Target: a mean nearest-neighbour distance of 2.2248 Å for GaInN2 (R-3m), within 0.0004 Å, reached by adjusting the strain along [0001] under uniaxial stress. Method: SevenNet-l3i5, in SevenNet 0.13.0. The possible settings for a run are limited to 0, +1, +2 and +3 %, so the answer has to be found among these values.

The first run, at +3 %, gives 2.2304 Å. The present result is too high, and stretching a crystal usually moves its atoms apart. This points to +2 % as the next setting. There the value comes out at 2.2273 Å. Assuming a straight-line dependence through the last two runs, the target would be met at about +1.2 %. At +1 %, the nearest available setting, the result is 2.2245 Å. That is within the tolerance, and no further run is needed.

To close the protocol, the runs are listed below in the same order in which they were made.

```
strain (%)  mean nearest-neighbour distance (Å)
3                                        2.2304
2                                        2.2273
1                                        2.2245
```